Using PBE in VASP, we calculate the longitudinal speed of sound of 13 crystals of two elements one after another until one reaches 8.10 km/s within 0.20 km/s.

Earlier calculations report the volume per atom of all candidates, and the table below summarises these values.

```
candidate           volume per atom (Å³)
TcN (Pm-3m)                         10.9
TiAl2 (I4/mmm)                      16.3
ZrIr3 (Cu3Au type)                  15.7
Ge3Pb (Cmcm)                        28.5
SiS2 (I-42d)                        23.1
GeC (zinc blende)                   12.2
Li3As (Fm-3m)                       14.4
EuS (rock salt)                     24.9
CuCl (wurtzite)                     20.0
TaW (Cmmm)                          17.0
NbP (rock salt)                     16.3
HgO (zinc blende)                   18.7
OsS2 (Pa-3)                         15.2
```

The choice follows a trend from earlier results for crystals of two elements: those with a larger volume per atom mostly show a lower longitudinal speed of sound.

For SiS2, the first candidate, we obtain a longitudinal speed of sound of 4.75 km/s. The value falls short of the target, and we choose GeC, whose volume per atom is smaller at 12.2 Å³. It gives 7.99 km/s. This crystal therefore matches the target of 8.10 km/s, and the search stops after two runs.